Which of 11 crystals of space group P-4m2 has an effective hole mass of 0.27 mₑ, within 0.03 mₑ? To answer this, the candidates are calculated one at a time with r2SCAN in the unnamed plane-wave code. Below, the band gap of each candidate is given. All values stem from earlier calculations.

```json
[
  {"candidate": "LiAl3As2Se2", "band gap (eV)": 2.3},
  {"candidate": "ZrTiCo2Sb2", "band gap (eV)": 1.1},
  {"candidate": "LuYNi2Sb2", "band gap (eV)": 0.3},
  {"candidate": "Ga4P3N", "band gap (eV)": 0.9},
  {"candidate": "Al3AgAs2Se2", "band gap (eV)": 1.7},
  {"candidate": "ZrTiCo2P2", "band gap (eV)": 1.3},
  {"candidate": "AlGaIn2Sb4", "band gap (eV)": 0.4},
  {"candidate": "B2PN", "band gap (eV)": 0.7},
  {"candidate": "Al3AuAs2Se2", "band gap (eV)": 1.0},
  {"candidate": "ZrTiCo2As2", "band gap (eV)": 1.2},
  {"candidate": "CdZnS2", "band gap (eV)": 1.9}
]
```

Among crystals of space group P-4m2, the band gap and the effective hole mass mostly rise together. So a larger band gap points to a larger effective hole mass. This guides the next choice. Al3AgAs2Se2 is the first candidate. Its effective hole mass is 0.42 mₑ. This is too high. So the next candidate should have a smaller band gap. It is ZrTiCo2P2, with a band gap of 1.3 eV. It gives 1.06 mₑ. For ZrTiCo2P2, the value moved away from the target, against the rule. The band gap alone does not decide the result. The search continues. Because the value exceeds the target, LuYNi2Sb2 is tried next, since its band gap of 0.3 eV is smaller. It returns 0.22 mₑ. A linear estimate from the last two results places the target near a band gap of 0.4 eV. The closest remaining candidate is AlGaIn2Sb4 (0.4 eV). It gives 0.08 mₑ. The result for AlGaIn2Sb4 moved away from the target. This goes against the rule of thumb. So the band gap is not all that counts. The search goes on. Since the value is too low, the search moves to a larger band gap. The choice is B2PN (0.7 eV), which gives 0.27 mₑ. So this crystal meets the target of 0.27 mₑ. The search stops.